PBE calculations in GPAW locate the biaxial strain in the (001) plane that gives K2TiHgTe4 (I-42m) a density of 5.17 g/cm³, within 0.02 g/cm³. The setup permits calculations at -4.5, -3, -1.5 and 0 % and at no other settings.

Starting at 0 %, the result is 5.04 g/cm³.

The current result is too low, and stretching a crystal usually lowers its density. The search therefore tries −1.5 % next and obtains 5.16 g/cm³.

This is close enough to 5.17 g/cm³ to meet the tolerance, so no further runs follow.